The biaxial strain in the (010) plane is sought at which the band gap of ZrTi3O8 (C222) reaches 2.158 eV, within 0.020 eV. This is answered by calculations with PBE in ABINIT 10.8.3. Only the settings -1.5, 0, +1.5 and +3 % are available for runs.

First, 0 % is tried. It gives 2.296 eV.

The value is too high. Which way to go cannot be told from one run. A second run at -1.5 % gives 2.447 eV.

By a linear estimate, about +1.4 % is needed. This is rounded to +1.5 %. There, 2.162 eV is obtained.

The tolerance is met, so no further runs are needed.

The following table shows all runs described so far. Earlier runs are placed first.

```
strain (%)  band gap (eV)
0                   2.296
-1.5                2.447
1.5                 2.162
```